Among 12 crystals of space group Cm, one with a volume per atom of 22.4 Å³, within 0.6 Å³, was sought. Each candidate was calculated in turn with rev-vdW-DF2 in VASP 6.6.1. The table below lists the known mean atomic mass of each candidate.

```
candidate    mean atomic mass (u)
HfSeS                       96.51
GeTe3S                      97.50
Zn7GeO8                     41.14
Ge2Sb4Te7Se                114.61
Bi5SbTe4S5                 122.49
Ga2InTeSe2                  89.97
Pt8Te3Se5                  146.14
W4Se5O3                     98.18
PtSnSe2S2                   89.31
Cd3GeO4                     59.23
Pt4TeSe7                   121.73
W4SeS7                      86.56
```

Previous results for crystals of space group Cm indicated that the volume per atom mostly rose with the mean atomic mass, those with a higher mean atomic mass having a larger volume per atom. The search followed this.

The calculation for Cd3GeO4, taken first, gave 14.0 Å³.

Being too low, the result pointed to a higher mean atomic mass. GeTe3S (97.50 u) was calculated next and gave 28.9 Å³.

From the last two results, a linear estimate placed the target near a mean atomic mass of 80.81 u. The candidate closest to this, W4SeS7 with 86.56 u, gave 18.3 Å³.

By a straight line through the last two points, the target lay at a mean atomic mass of about 90.79 u. Among the remaining candidates Ga2InTeSe2 was nearest (89.97 u) and gave 28.5 Å³.

The value was above the target. A lower mean atomic mass was needed, and PtSnSe2S2, at 89.31 u, gave 22.5 Å³.

This was the crystal that was sought, and the search stopped after five runs.